**Finding the pressure that gives SiO2 (P6_322) the wanted lattice parameter a**

I want to find the pressure at which SiO2 (P6_322) has a lattice parameter a of 4.877 Å, to within 0.020 Å. The runs use PBE in Quantum ESPRESSO. For reference, the settings that can be run are 0, 2, 4, 6 and 8 GPa. Values in between cannot be computed directly.

The run at 0 GPa comes out at 5.098 Å. So far the result is too high. It is known that pressure usually shortens the lattice parameters. That points to 2 GPa as the next setting, and it gives 4.969 Å. Linearly, the last two runs point to about 3.4 GPa. The run at 4 GPa, as close as the settings allow, gives 4.869 Å. That is close enough to the target of 4.877 Å, and the search stops after three runs.